This search goes through 12 crystals of three elements for a band gap of 1.62 eV, within 0.20 eV. MS2 calculations in GPAW 26.7.0 treat one candidate at a time. All geometries come from an earlier relaxation with PBE.

Known mean atomic mass of the candidates:

| candidate | structure | mean atomic mass (u) |
|---|---|---|
| WBrN | Cmmm | 92.6 |
| ZnHgS2 | R3m | 82.5 |
| LiGaSe2 | R3m | 58.7 |
| KTlF4 | I4/mcm | 53.2 |
| ScBiO3 | P3m1 | 60.4 |
| CuAgAu2 | P4/mmm | 141.3 |
| GeSiC2 | I-42d | 31.2 |
| Cs2GeF6 | Fm-3m | 50.3 |
| Al2AsP | C2 | 40.0 |
| MgZnF4 | P-42_1m | 27.6 |
| Ga8As7P | Pm | 69.6 |
| ZrSnSe4 | Imma | 87.6 |

In earlier results for crystals of three elements, mean atomic mass and band gap mostly move in opposite directions. A candidate with a higher mean atomic mass is therefore expected to have a smaller band gap.

The first candidate is Ga8As7P, with a band gap of 0.76 eV. Since the value is too low, LiGaSe2 is tried next for its lower mean atomic mass of 58.7 u. It gives 0.34 eV. The result of LiGaSe2 is further from the target, not closer. So more than the mean atomic mass is at work. The search goes on. Since the value is too low, GeSiC2 is tried next for its lower mean atomic mass of 31.2 u. It gives 1.75 eV. This crystal meets the target of 1.62 eV, and the search ends after three runs.